We look for the share of Pt replaced by Pd at which PtGe (Pnma) has a lattice parameter c of 6.1995 Å, within 0.0070 Å, using SevenNet-0 in SevenNet. Runs are possible only at the following settings: 0, 25, 50, 75 and 100 %.

Starting at 25 %, we get 6.1794 Å.

We are below the target and cannot yet tell which way to move, so we run at 50 %. The result is 6.1964 Å. This is within the tolerance, so the search ends here.